We seek, among 10 crystals of three elements, a crystal whose effective electron mass equals 0.47 mₑ to within 0.04 mₑ. Each candidate is computed in turn with SCAN in VASP 6.6.1. Geometry relaxation had been carried out with PBEsol before these calculations.

As a starting point, the table below gives the band gap of each candidate from earlier calculations.

| candidate | structure | band gap (eV) |
|---|---|---|
| AlGa5As6 | P31m | 0.86 |
| LaYTe3 | P3m1 | 1.00 |
| Si3N2O3 | Cmc2_1 | 3.72 |
| La4Zr3O12 | R-3 | 4.48 |
| MnCdS2 | Cm | 1.83 |
| Sr2Nb2O7 | Cmc2_1 | 3.10 |
| SnSiO4 | P2_1 | 2.96 |
| MoSnO5 | Pmn2_1 | 0.92 |
| CsRb3H4 | Pm-3m | 2.78 |
| Ga2CdS4 | I-4 | 2.72 |

Among crystals of three elements, a larger band gap has mostly gone with a larger effective electron mass in earlier results. The choice of candidates follows this trend.

First in line is MnCdS2, with an effective electron mass of 0.26 mₑ. A larger band gap is needed, and Ga2CdS4 (2.72 eV) is calculated next, returning 0.23 mₑ. The result for Ga2CdS4 moved away from the target, against the rule of thumb, so band gap is not the only factor. The search continues. Since the value is too low, Sr2Nb2O7 is tried next, having a larger band gap of 3.10 eV. It yields 0.97 mₑ. Linear estimation from the latest pair suggests a band gap near 2.84 eV, so CsRb3H4 (2.78 eV) is next, yielding 0.48 mₑ. With this, the crystal sought is found after four runs.